### Step by step: reaching a chosen band gap in W3MoTe4Se4 (Cm) by changing the strain along [100] under uniaxial stress

At which strain along [100] under uniaxial stress does the band gap of W3MoTe4Se4 (Cm) reach 0.80 eV, within 0.01 eV? We answer this with calculations using rev-vdW-DF2 in Quantum ESPRESSO. Runs are available at -1, 0, +1 and +2 % and at no other settings.

Our starting point is 0 %, which gives 0.82 eV. We are above the target, so we need a second point to see the trend. At +2 % we get 0.88 eV.

From a linear estimate through the last two runs we get about −0.7 %, so we run at the nearest available setting, −1 %. It gives 0.77 eV. The search ends without a match. The settings −1 % and 0 % sit next to each other, and the target of 0.80 eV falls between their results, yet both miss the tolerance. Of the two, 0 % comes closest with 0.82 eV. If we draw a straight line between the two results, it meets the target at roughly −0.4 %.